This section determines which biaxial strain in the (100) plane brings the density of W3Mo (P2/m) to 17.556 g/cm³ within 0.030 g/cm³, using PET-OMAD-S in UPET 0.3.1. Calculations are available only at -2.4, -1.6, -0.8 and 0 %.

The search starts at 0 %, where the result is 17.209 g/cm³. It is known that stretching a crystal usually lowers its density. Given a result that is too low, the search continued with −1.6 %, which gave 17.482 g/cm³. A straight line through the previous two results crosses the target at about −2.03 %. Taking the nearest available setting, −2.4 %, yields 17.610 g/cm³. No available setting meets the tolerance. The results for −2.4 % and −1.6 %, which are neighbours, bracket the target of 17.556 g/cm³ without reaching it. Of the two, −2.4 % comes closest at 17.610 g/cm³. Linear interpolation places the target at about −2.06 %.

The table that follows gives each run from the preceding description in chronological order.

| strain (%) | density (g/cm³) |
|---|---|
| 0 | 17.209 |
| −1.6 | 17.482 |
| −2.4 | 17.610 |